This search looks for the pressure at which the mean nearest-neighbour distance of WSnO5 (Pm) comes to 1.8948 Å, to within 0.0006 Å. WC calculations, run in SIESTA. The available settings are 0, 5, 10, 15 and 20 GPa, and no others can be run.

At 0 GPa the result is 1.9141 Å. As pressure usually brings the atoms closer together, a value that is too high calls for a step toward 10 GPa. That run gives 1.8963 Å.

Still short of the target. Further on, at 15 GPa: 1.8949 Å. This result is close enough to 1.8948 Å, and the search ends.